Which biaxial strain in its plane gives PtSnSe4 (single layer) an ionisation energy of 5.772 eV, within 0.010 eV? Runs with LDA in Quantum ESPRESSO are used to find it. The crystal structures were relaxed with PBEsol before these calculations. Runs are available only at -2, -1, 0, +1 and +2 %.

Run one is at 0 % and gives 5.634 eV. The result is too low. To learn the direction, a second run is made at +1 %. It gives 5.706 eV.

The last two runs, joined by a straight line, point to about +1.9 %. The next run is at +2 %, the nearest setting. It gives 5.774 eV. The target of 5.772 eV is reached within the tolerance. The search ends here after three runs.